So, for CaC2 (I4/mmm), we're looking for the pressure where the band gap comes out at 0.50 eV, within 0.02 eV. Each run is a PBEsol+D3(BJ) calculation in Quantum ESPRESSO. Here the choice is fixed in advance: a run is possible at 0, 2, 4, 6 and 8 GPa and at no other setting.

First we try 0 GPa, which gives 0.88 eV.

Look at where we started: an end of the range, and the value was already too high. Only one direction is left, so we go to 4 GPa, which gives 0.62 eV.

Drawing a straight line through these two points, the target falls at roughly 5.8 GPa. We go to 6 GPa, the closest setting we can use, and get 0.50 eV.

Close enough to 0.50 eV, and the search ends after three runs.